Suppose we want the mean nearest-neighbour distance of CoPtO2 (R-3m) to be 1.909 Å, give or take 0.001 Å. What shear strain between [1-100] and [11-20] is needed? Calculations with HSE06, using the unnamed code, will tell us. We are limited to a fixed set of settings here, namely 0, +1.5, +3 and +4.5 %, so no other values can be chosen.

Starting at 0 %, we obtain 1.915 Å. Our first run sat at one end of the range of settings, and the value it gave was too high. The only way forward is towards the other end, so we try +1.5 % next and obtain 1.912 Å. Fitting a straight line to the last two runs puts the target at about +3.0 %. Running at the nearest available setting, +3 %, we obtain 1.909 Å. That falls within the tolerance, and the search is complete.